Question: at which strain along [100] under uniaxial stress does the mean nearest-neighbour distance of CsGeI2Br (Pmmm) reach 3.126 Å, within 0.001 Å? Calculations with PET-MAD-S 1.6 in UPET 0.3.1 answer it. Runs are possible only at -2, -1, 0, +1 and +2 %.

Starting at 0 %, the calculation returns 3.119 Å. The value so far is too low. Since stretching a crystal usually moves its atoms apart, the next run uses +2 %. It gives 3.126 Å. With this result inside the tolerance, the search ends. It takes two runs in all.